## The density of Co (fcc) as a function of pressure, and where it meets the target

The aim here is a density of 9.305 g/cm³ for Co (fcc), accurate to 0.030 g/cm³, and the setting to vary is the pressure. All runs use PBEsol in GPAW. We should keep in mind that runs can only be made at the following settings: 0, 5, 10 and 20 GPa.

Starting at 20 GPa, we find 9.974 g/cm³. The value so far is too high. Since pressure raises the density, the next setting should lie on the side this indicates, and so we take 10 GPa, which gives 9.668 g/cm³. If we draw a straight line through the last two points, it meets the target near -1.9 GPa. We take 0 GPa, the closest setting we have, and obtain 9.323 g/cm³. The result is close enough to the target of 9.305 g/cm³, and no further runs are needed.

The table below lists every run described above, in the order in which they were made.

| pressure (GPa) | density (g/cm³) |
|---|---|
| 20 | 9.974 |
| 10 | 9.668 |
| 0 | 9.323 |